Selection of a crystal of prescribed ionisation energy from films that contain nitrogen

We search 11 films that contain nitrogen for one with an ionisation energy of 6.861 eV within 0.100 eV, calculating ionisation energy with r2SCAN in VASP for one candidate at a time.

Previously calculated mean nearest-neighbour distances for all candidates are as follows.

```
candidate       crystal structure    film  mean nearest-neighbour distance (Å)
AlGaIn4N6(010)                 Cm   5.1 Å                                 1.98
Au4IN(100)                  I-4m2   3.6 Å                                 2.12
YWN3(001)                    C2/c   8.7 Å                                 1.93
Ge2N2O(110)                Cmc2_1   4.9 Å                                 1.75
B2PN(11-20)                   R3m   8.7 Å                                 1.63
Sc3AlInN5(010)               Imm2   4.5 Å                                 2.14
YN(001)                 rock salt  17.2 Å                                 2.39
ScTaN2(11-20)            P6_3/mmc   6.1 Å                                 2.07
CaLiN(010)                   Pnma   7.3 Å                                 2.07
Al2GaInN4(010)                 Cm   4.8 Å                                 1.87
TaNO(001)                    C2/m   6.4 Å                                 1.93
```

Previous results for films that contain nitrogen establish a tendency for the ionisation energy to be lower where the mean nearest-neighbour distance is larger. The search makes use of this. The first calculation, for Au4IN(100), yields 4.502 eV. The result is too low. Next is a crystal with a smaller mean nearest-neighbour distance: Ge2N2O(110), with 1.75 Å. It gives 6.838 eV. The target of 6.861 eV is met by Ge2N2O(110), with 6.838 eV, after two runs in total.